**Required biaxial strain in the (11-20) plane for a target density in TaB2 (P6/mmm)**

This memo tracks a search on TaB2 (P6/mmm). The biaxial strain in the (11-20) plane is varied until the density is 12.85 g/cm³ within 0.03 g/cm³. All runs use r2SCAN in the unnamed plane-wave code. We can run at -3, -2, -1 and 0 % and at no other setting.

At 0 %, the first calculation gives 12.31 g/cm³. The value so far is too low. Since stretching a crystal usually lowers its density, the next setting is -2 %. It gives 12.66 g/cm³. By a straight line through the last two results, the target lies at about -3.1 %. Closest setting: -3 %. It gives 12.83 g/cm³. This is within the tolerance. The search ends after three runs.